## Searching crystals that contain iron for a crystal with a given mean nearest-neighbour distance

We search 15 crystals that contain iron for one with a mean nearest-neighbour distance of 2.617 Å, within 0.030 Å, and calculate the mean nearest-neighbour distance with PET-OMat-S in UPET for one candidate at a time. Below, we list the mean atomic mass of each candidate, available before the search.

| candidate | structure | mean atomic mass (u) |
|---|---|---|
| Fe2CoNi | P4/mmm | 57.33 |
| FeNi2Pt | P4/mmm | 92.08 |
| Fe2NiPt5 | I4/mmm | 143.22 |
| Fe2NiC | Cc | 45.60 |
| Ba2NbFeO6 | Fm-3m | 51.94 |
| Sc2AlFeO6 | R3 | 26.87 |
| Fe2Co2NiPt | Amm2 | 80.55 |
| MnFe2Ni12Pd | R-3m | 61.09 |
| Fe2Co3Ru | P4/mmm | 64.93 |
| VFe5Co4 | P4/mmm | 56.59 |
| Fe3Si | Fm-3m | 48.91 |
| BaFeCoAs2 | I-4m2 | 80.39 |
| La3Fe4Ru4B6 | Fmm2 | 65.25 |
| Fe2Ni3Pt3 | P-4m2 | 109.13 |
| CrFeCo4Ge2 | R-3m | 61.10 |

Among crystals that contain iron, a higher mean atomic mass mostly goes with a larger mean nearest-neighbour distance, according to earlier results. The search uses this to pick candidates.

1. For Fe2Co2NiPt, the first candidate, we get 2.528 Å.
2. To bring the value up, we take FeNi2Pt, a crystal with a higher mean atomic mass of 92.08 u. The result is 2.597 Å.

With this result the crystal matches 2.617 Å, and the search stops after two runs.